The question is at what pressure the volume per atom of TiV2WO8 (P2/m) equals 10.464 Å³, give or take 0.020 Å³. Each run is a PBE calculation in VASP. The choice is limited to 0, 2, 4 and 8 GPa. Settings in between can't be run.

Run one is at 8 GPa and yields 10.286 Å³.

We are too low at the moment. Since pressure lowers the volume per atom, 2 GPa is the sensible next step. It comes out at 10.564 Å³.

The last two runs, joined by a straight line, point to about 4.2 GPa. So the next run is at 4 GPa, the nearest setting available, and it gives 10.462 Å³.

That is within the tolerance, so the search stops here.